## Finding the biaxial strain in the (001) plane that sets the band gap of AlSb (zinc blende)

We look for the biaxial strain in the (001) plane at which AlSb (zinc blende) has a band gap of 0.87 eV. A deviation of up to 0.01 eV is accepted. Each run is a PBE+SOC calculation with VASP. Only the settings 0, +0.5, +1 and +1.5 % are available for runs.

At 0 %, the first calculation gives 1.02 eV. Run one sat at the edge of the available settings. The value it gave was too high. So the search can only move one way from here. Next up is +1 %, which gives 0.93 eV. The last two runs suggest, by a straight line, a setting of about +1.67 %. The closest we can use is +1.5 %. It gives 0.87 eV. That is close enough to 0.87 eV. We stop after three runs.